For NbCo2 (cubic Laves), we look for the biaxial strain in the (001) plane that gives a density of states near the Fermi level of 1.644 states/eV per atom, to within 0.005 states/eV per atom. Each run is a PBEsol calculation in SIESTA 5.4.2. We did not relax the structures with the same method: that step had already been done with PBE. We can carry out runs at -2, -1, 0, +1 and +2 % and at no other settings.

We begin at 0 % and obtain 1.654 states/eV per atom. The value is too high, but from one run we cannot tell the direction. So we try +1 %, which gives 1.679 states/eV per atom.

That step moved us away from the target. We therefore try −1 %, on the other side, and obtain 1.629 states/eV per atom. No available setting meets the tolerance. The neighbours −1 % and 0 % bracket 1.644 states/eV per atom, yet both miss it by too much. The best we can offer is 0 %, which gives 1.654 states/eV per atom. Interpolating linearly between them puts the target at roughly −0.4 %.